Identification of a crystal with a given Young's modulus among crystals of 5 elements

The aim was to identify, among 12 crystals of 5 elements, a crystal whose Young's modulus equals 80 GPa to within 8 GPa. Calculations at the PBE level were run with the unnamed plane-wave code for one candidate at a time. The table below gives the mean nearest-neighbour distance of each candidate, as obtained in earlier calculations.

| candidate | structure | mean nearest-neighbour distance (Å) |
|---|---|---|
| CsRbPtBr3Cl3 | R3m | 2.722 |
| CsScWMoO8 | P3m1 | 1.937 |
| ZnCdGeSnO6 | R3 | 1.953 |
| AlGaIn2AsP3 | Cm | 2.452 |
| Ba2Sr2RuMoO8 | Amm2 | 2.175 |
| ZrHfSiGeO8 | Pmmm | 1.939 |
| NaLaZrTiO6 | P2/m | 2.107 |
| LiLaZrTiO6 | P2/m | 2.097 |
| Sc2Al4GaInO12 | P-1 | 1.844 |
| Ba2Cd2BiAsF2 | P2_1/m | 2.759 |
| LuScTaNbO8 | P2 | 1.969 |
| BaSrCa2N2Cl2 | R3m | 2.664 |

Since, for crystals of 5 elements, a larger mean nearest-neighbour distance has mostly been accompanied by a lower Young's modulus in earlier results, candidates are chosen with this in view.

The first candidate was LuScTaNbO8, for which a Young's modulus of 158 GPa was obtained. The value exceeds the target. Accordingly, Ba2Sr2RuMoO8, whose mean nearest-neighbour distance is larger at 2.175 Å, was calculated next and yielded 154 GPa. Since the last result was too high, a candidate with a larger mean nearest-neighbour distance was taken. For BaSrCa2N2Cl2 (2.664 Å), 70 GPa was obtained. A result below the target was obtained, so AlGaIn2AsP3 was selected, having a smaller mean nearest-neighbour distance of 2.452 Å. The calculation gave 93 GPa. The search was stopped after four runs. As follows from the results collected and the rule applied, the wanted crystal should have a mean nearest-neighbour distance between 2.452 Å and 2.664 Å. No candidate in this interval remains to be tried. Of the values obtained, 70 GPa for BaSrCa2N2Cl2 came closest to 80 GPa.